At which biaxial strain in the (110) plane does BaSrZrNbO6 (F-43m) attain a density of 5.689 g/cm³, within 0.008 g/cm³? The question was addressed by a series of PET-OMat-S calculations in UPET. No settings other than -0.8, 0, +0.8 and +1.6 % are accessible in the calculations.

Starting at 0 % gave 5.800 g/cm³.

As the result is too high and stretching a crystal usually lowers its density, the search was moved accordingly. With +1.6 %, 5.694 g/cm³ was obtained.

This is within the tolerance of the target, and the search was ended after two runs.